# Net spin moment per atom among crystals that contain manganese

Among 15 crystals that contain manganese, which one has a net spin moment per atom of 0.663 μB, within 0.040 μB? Calculations with vdW-DF-cx in SIESTA 5.4.2 check one candidate at a time. The geometries used here were relaxed with another method, PBEsol.

We already have the density of states near the Fermi level of each candidate from earlier calculations. They are listed below.

| candidate | structure | DOS within 0.2 eV of the Fermi level (states/eV per atom) |
|---|---|---|
| Mn2FeNi3 | Pmmm | 1.25 |
| MnFeCoNi | Pmm2 | 1.22 |
| MnFeCo2Ni4 | Pmm2 | 1.02 |
| HfMnGe | P-62m | 0.93 |
| MnCu2SnS4 | I-42m | 0.14 |
| MnGaCo2 | Heusler | 0.57 |
| MnFeBi2O6 | R3 | 0.40 |
| Mn2ZnO6 | P-31m | 0.39 |
| Mn2GaNi4Pb | R-3m | 0.58 |
| MnPtTe2 | Pmma | 0.68 |
| MnCoIr | Imma | 1.27 |
| Mn2GaCdNi4 | R-3m | 0.74 |
| Mn2GaInNi4 | R-3m | 0.66 |
| Rb2MnAgF6 | Fm-3m | 0.22 |
| Mn2GaTlNi4 | R-3m | 0.64 |

Earlier results for crystals that contain manganese help here. In these, the net spin moment per atom is mostly larger when the density of states near the Fermi level is higher.

First candidate: Mn2ZnO6. Result: 0.444 μB. The value is too low. A higher density of states near the Fermi level should help, so we try Mn2GaInNi4 (0.66 states/eV per atom). It gives 1.006 μB. A linear estimate from the last two results gives a density of states near the Fermi level of about 0.50 states/eV per atom. The closest remaining candidate is MnGaCo2 (0.57 states/eV per atom). Its result is 1.019 μB. The result for MnGaCo2 moved away from the target. This goes against the rule of thumb. So the density of states near the Fermi level is not all that counts. The search goes on. Since the result exceeds the target, MnFeBi2O6 follows, with a lower density of states near the Fermi level of 0.40 states/eV per atom, and yields 0.700 μB. This is the crystal we were looking for.